Which of 8 crystals that contain niobium has an elastic constant C12 of 149.5 GPa, within 4.0 GPa? To answer this, the elastic constant C12 is computed with PET-MAD-S 1.6, using UPET 0.3.1, for one candidate at a time. Earlier calculations give the volume per atom of each candidate, as listed in the following table.

```
candidate   structure  volume per atom (Å³)
NbMo2           P-3m1                 16.46
Ta2NbV3N6         P-6                 10.51
Ti3Nb2N5         R-3m                 10.03
NbMoCN            R3m                 10.83
Zr2TaNb2N5        R3m                 11.38
NbPtMo2      P4_2/mmc                 16.08
Nb7Mo          I4/mmm                 17.89
Ta2Nb3N5         R-3m                 10.77
```

Among crystals that contain niobium, a larger volume per atom has mostly gone with a lower elastic constant C12 in earlier results, and the search makes use of this.

The search begins with Ta2Nb3N5, and the calculation gives 164.9 GPa.

The value exceeds the target. The next choice is Zr2TaNb2N5, which has a larger volume per atom of 11.38 Å³, and the calculation gives 150.5 GPa.

Since this result is within the tolerance of the target value, the search among the candidates is complete.